**Which of the crystals of two elements reaches a chosen Debye temperature**

The task is to find, among 15 crystals of two elements, a crystal with a Debye temperature of 152.38 K within 10.00 K. We use MACE-MPA-0 in MACE and treat the candidates one by one.

The following table lists the mean atomic mass of each candidate, which is known beforehand.

\begin{tabular}{lrr}
\hline
candidate & structure & mean atomic mass (u) \\
\hline
LiGa3 & Cu3Au type & 54 \\
FePd3 & Cu3Au type & 94 \\
GeO2 & rutile & 35 \\
Au2Se3 & Fdd2 & 126 \\
LuMg & CsCl type & 100 \\
Fe2Pd & I4/mmm & 73 \\
YTl3 & Cu3Au type & 176 \\
Ge11C & P3m1 & 68 \\
NaF & rock salt & 21 \\
Ta2B & CdI2 type & 124 \\
Cu3Sn & Pmmn & 77 \\
Ga2Au & antifluorite & 112 \\
Si7Sn & P-43m & 39 \\
Co3Pd2 & I4/mmm & 78 \\
TaNb & R-3m & 137 \\
\hline
\end{tabular}

The choice of the next candidate follows a trend seen in earlier results for crystals of two elements: a higher mean atomic mass mostly comes with a lower Debye temperature. A first calculation, for Cu3Sn, returns 274.70 K. Since the result exceeds the target, the next candidate has a higher mean atomic mass. We take Ga2Au (112 u) and find 150.76 K. Here the result agrees with the target of 152.38 K, which identifies this crystal as the one sought.